# Matching of a target ionisation energy within a set of films that contain sulfur

The task is to identify which of 11 films that contain sulfur has an ionisation energy of 4.292 eV within 0.080 eV. Candidates are calculated one after another with PBEsol, using VASP 6.6.1.

The mean nearest-neighbour distance of each candidate, known from earlier calculations, is listed in the following table.

| candidate | crystal structure | film | mean nearest-neighbour distance (Å) |
|---|---|---|---|
| CuSbS2(100) | Pnma | 9.0 Å | 2.3334 |
| SnPbTeS(11-20) | R3m | 4.3 Å | 2.7181 |
| GeS(11-20) | R3m | 5.6 Å | 2.3351 |
| Si5S2O8(001) | – | 9 Å, S at the surface | 1.6622 |
| RbSO2F(001) | P2_1/m | 6.8 Å | 1.8258 |
| Cd3TeSeS(010) | Cm | 8.7 Å | 2.5544 |
| Cd2SeS(010) | Pmc2_1 | 21.9 Å | 2.5473 |
| Pb2TeS(110) | P4/mmm | 9.4 Å | 2.9509 |
| CoSbS(001) | P2_13 | 5.8 Å | 2.2512 |
| Mg5TeS4(11-20) | R-3m | 5.7 Å | 2.5609 |
| Zn3SeS2(11-20) | P3m1 | 5.8 Å | 2.2912 |

The choice of the next candidate was guided by earlier results for films that contain sulfur, according to which the ionisation energy mostly falls as the mean nearest-neighbour distance rises.

The first candidate is CoSbS(001), for which an ionisation energy of 4.481 eV is obtained.

As the value exceeds the target, a candidate with a larger mean nearest-neighbour distance is chosen, namely CuSbS2(100) (2.3334 Å), which yields 5.139 eV.

Against the expected tendency, CuSbS2(100) gives a value further from the target, so the mean nearest-neighbour distance cannot be the sole criterion. Further calculations are performed. Since the value is too high, the search moves to a larger mean nearest-neighbour distance. For SnPbTeS(11-20), with 2.7181 Å, 4.690 eV is obtained.

A crystal with a larger mean nearest-neighbour distance is required because the result lies above the target. Pb2TeS(110), with a mean nearest-neighbour distance of 2.9509 Å, is calculated next and gives 4.303 eV.

As this value lies within the tolerance of the target, the search among the crystals was concluded with this candidate.